For 11 crystals of space group I-4, the question is which one has a volume per atom of 22.838 Å³ within 0.800 Å³. Runs use r2SCAN with the unnamed plane-wave code, one crystal at a time.

Known values of mean atomic mass for all candidates:

| candidate | mean atomic mass (u) |
|---|---|
| Li2CdSiTe4 | 83.10 |
| ZnIn2Se4 | 87.27 |
| TlCu2BSe4 | 82.27 |
| Cd2GeSnAs4 | 89.48 |
| Li2HgSiSe4 | 69.80 |
| MgZnGe2As4 | 66.83 |
| Cd2SiSnP4 | 61.94 |
| YScV2O8 | 30.31 |
| SiGe5N8 | 35.95 |
| ZnAg2GeTe4 | 108.02 |
| SrZrTiPbO6 | 52.99 |

Earlier results for crystals of space group I-4 show that those with a higher mean atomic mass mostly have a larger volume per atom. This trend guides the choice of candidates, and it applies only to crystals of space group I-4.

The search begins with ZnIn2Se4, whose volume per atom comes out at 27.461 Å³.

The result exceeds the target. Next is Li2HgSiSe4, whose mean atomic mass is lower at 69.80 u, and it gives 24.416 Å³.

A linear estimate through the last two points gives a mean atomic mass of about 60.75 u, so Cd2SiSnP4, at 61.94 u, is next. It yields 23.317 Å³.

With this result the crystal meets the target of 22.838 Å³, after three runs in all.